### How to pick, from crystals that contain phosphorus, a crystal with a given bulk modulus

In this example we have 9 crystals that contain phosphorus and want to find one whose bulk modulus is 59 GPa, within 1 GPa. The bulk modulus is calculated for one candidate at a time, using PET-MAD-S 1.6 in UPET 0.3.1.

We can draw on earlier calculations here, since they give the mean nearest-neighbour distance of every candidate. The table that follows summarizes them.

| candidate | mean nearest-neighbour distance (Å) |
|---|---|
| Al2BAs2P (I-4m2) | 2.2686 |
| Al4SbAs2P (P3m1) | 2.4613 |
| AlGa3Bi3P (Pmm2) | 2.6288 |
| Al3As2P (P3m1) | 2.4146 |
| In4SbP3 (P-43m) | 2.6059 |
| Mg6As3P (R-3m) | 2.6133 |
| Al3Ga3Sb2As2P2 (Pm) | 2.4383 |
| Al8Sb4AsP3 (I-4m2) | 2.4849 |
| Al7GaP4N4 (P1) | 2.0287 |

Earlier results for crystals that contain phosphorus show that those with a larger mean nearest-neighbour distance mostly have a lower bulk modulus, and we can use this to guide our choice. The first candidate is AlGa3Bi3P, and the calculation gives a bulk modulus of 49 GPa. Since the result is too low, the next candidate should have a smaller mean nearest-neighbour distance. In4SbP3, at 2.6059 Å, gives 59 GPa. This crystal therefore meets the target of 59 GPa within the tolerance, and the search stops after two runs.